**Finding a crystal with a chosen ionisation energy among films that contain zinc**

The aim is to find which of 12 films that contain zinc has an ionisation energy of 5.630 eV, to within 0.030 eV. The ionisation energy is calculated with PBE in VASP, one candidate at a time.

The table below gives the mean nearest-neighbour distance of each candidate, taken from earlier calculations.

| candidate | crystal structure | film | mean nearest-neighbour distance (Å) |
|---|---|---|---|
| ZnCdHgS3(11-20) | P3m1 | 4.1 Å | 2.3831 |
| Li3Zn2SbO6(010) | C2/m | 9.2 Å | 2.0170 |
| MgZn4Te5(11-20) | R3m | 6.6 Å | 2.6450 |
| ZnHg4Te5(100) | I-4m2 | 4.6 Å | 2.7406 |
| ZnSiN2(11-20) | R3m | 6.1 Å | 1.7594 |
| ZnHgTeSe(11-20) | R3m | 6.6 Å | 2.5755 |
| ZnGeP2(110) | I-42d | 3.9 Å | 2.2724 |
| HgZnTe2(11-20) | R3m | 9.1 Å | 2.6883 |
| MgZnS2(001) | – | 10 Å, Zn at the surface | 2.4882 |
| Zn3HgS4(010) | Cm | 5.9 Å | 2.3260 |
| ZnHgTeS(11-20) | P3m1 | 8.6 Å | 2.4413 |
| ZnCdHgSe3(11-20) | P3m1 | 4.3 Å | 2.5106 |

The choice is guided by earlier results for films that contain zinc: within that group, those with a larger mean nearest-neighbour distance mostly show a lower ionisation energy.

For ZnGeP2(110), the first candidate, the ionisation energy comes out at 5.707 eV. Since the result exceeds the target, Zn3HgS4(010) is chosen next for its larger mean nearest-neighbour distance of 2.3260 Å. Its value is 6.073 eV. The result for Zn3HgS4(010) moved away from the target, against the rule of thumb, so mean nearest-neighbour distance is not all that counts. The search continues. Since the result exceeds the target, HgZnTe2(11-20) is chosen next for its larger mean nearest-neighbour distance of 2.6883 Å. Its value is 5.135 eV. On a straight line through the two latest results, the target corresponds to a mean nearest-neighbour distance of about 2.4971 Å. Among the remaining candidates MgZnS2(001) is nearest, with 2.4882 Å. Its value is 5.651 eV. The crystal sought has therefore been found, after four runs.